Dependence of the volume per atom of GaInSb2 (P-4m2) on strain along [100] under uniaxial stress

The aim is to find the strain along [100] under uniaxial stress at which the volume per atom of GaInSb2 (P-4m2) reaches 32.5 Å³, within 0.1 Å³. Calculations with MACE-MPA-0 in MACE 0.3.16 are used to answer this. Because the runs were restricted to -2.4, -1.2, 0, +1.2 and +2.4 %, intermediate settings are not considered here.

For the first run, at 0 %, the value obtained is 32.9 Å³. It is known that stretching a crystal usually gives it more volume. With the current value too high, the search therefore continues at -2.4 %, where the result is 32.5 Å³. With this value inside the tolerance, no further runs are needed.